Among 11 crystals of space group Pm, one with a shear modulus of 72.7 GPa is sought. The tolerance is 5.0 GPa. Calculations run one by one with UPET 0.3.1 and PET-OMat-S.

Earlier calculations give the mean nearest-neighbour distance of each candidate. The table lists these values.

```
candidate       mean nearest-neighbour distance (Å)
NiPd3Ir4Si5Ge3                               2.4317
Ta2Nb2V2C5N                                  2.0991
TiTa2Nb3C6                                   2.2131
Co6Pd2Si7Ge                                  2.3076
Cu3AgAs4S4                                   2.3079
GaB3Sb2AsP                                   2.1528
Al2Ga4As3P3                                  2.4079
ZrHfTi2Si4                                   2.5385
Sn2Pb6Se5S3                                  2.9455
Hf3Ti2CrN6                                   2.1516
Cd3PbSe2S2                                   2.6271
```

For crystals of space group Pm, the mean nearest-neighbour distance and the shear modulus tend to move in opposite directions. A larger mean nearest-neighbour distance usually means a lower shear modulus. The search uses this pattern.

For TiTa2Nb3C6, the first candidate, the shear modulus is 169.2 GPa.

The value is too high. The search moves to a larger mean nearest-neighbour distance. For Cd3PbSe2S2, with 2.6271 Å, the result is 6.9 GPa.

The last two results, joined by a straight line, suggest a mean nearest-neighbour distance of about 2.4593 Å. Among those left, NiPd3Ir4Si5Ge3 (2.4317 Å) is closest, and it gives 68.5 GPa.

The crystal matches the target within the tolerance. No further candidates are needed.